### Matching the mean nearest-neighbour distance of AlIn2B5N8 (P3m1) to a target by changing the biaxial strain in the (0001) plane

We search for the biaxial strain in the (0001) plane that brings the mean nearest-neighbour distance of AlIn2B5N8 (P3m1) to 1.6670 Å ± 0.0009 Å. All runs use MACE-MPA-0 in MACE. Calculations can be done at -2, -1, 0, +1 and +2 % only.

We start at 0 %. The result is 1.6553 Å. The value is below the target. To find the direction, we run at +2 % and get 1.6497 Å. That moved away from the target. We switch to -1 % and get 1.6605 Å. A straight line through the last two runs reaches the target at about -2.8 %. The nearest available setting is -2 %. It gives 1.6667 Å. This is within the tolerance, so the search ends.

The following table gives every run in sequence.

| strain (%) | mean nearest-neighbour distance (Å) |
|---|---|
| 0 | 1.6553 |
| 2 | 1.6497 |
| -1 | 1.6605 |
| -2 | 1.6667 |